# Which of the crystals that contain aluminium has the wanted shear modulus?

Here the question is which of 13 crystals that contain aluminium reaches a shear modulus of 60.90 GPa, within 2.00 GPa. The candidates are calculated with PET-OMAD-S in UPET 0.3.1, one at a time. The following table shows the formation energy of the candidates, as found in earlier calculations.

| candidate | formation energy (eV/atom) |
|---|---|
| AlCuAg (Imma) | -0.12 |
| HfAl3 (Cu3Au type) | -0.37 |
| Sc3Al2GaN6 (Cm) | -1.41 |
| Sc3AlN4 (P-6m2) | -1.74 |
| Al5GaPN5 (P3m1) | -1.13 |
| MgAlAu2 (P6_3/mmc) | -0.53 |
| Al2Ga3As3P2 (Cm) | -0.39 |
| AlIn3As2P2 (R3m) | -0.26 |
| Y4AlGaN6 (P-3m1) | -1.38 |
| Al2SbAs (Pmc2_1) | -0.26 |
| AlGaIn8As4P6 (P1) | -0.23 |
| HfAlWC (P-6m2) | -0.41 |
| AlAgSeS (P-4) | -0.66 |

For crystals that contain aluminium, a higher formation energy has mostly gone together with a lower shear modulus in earlier results. We use this to decide which candidate to try.

1. First we calculate Al2Ga3As3P2 and obtain 39.02 GPa.
2. Below the target: a lower formation energy is needed, and AlAgSeS, at -0.66 eV/atom, gives 17.89 GPa.
3. Contrary to the rule of thumb, AlAgSeS takes us further from the target. This shows that the formation energy is not the only thing that matters, and we go on. As the value falls short of the target, a crystal with a lower formation energy is chosen next. This is Sc3Al2GaN6, at -1.41 eV/atom, and the result is 64.71 GPa.
4. Joining the last two results with a straight line points to a formation energy near -1.35 eV/atom. The closest remaining candidate is Y4AlGaN6, at -1.38 eV/atom, which yields 61.36 GPa.

With this result the search ends: this crystal is the one that was looked for.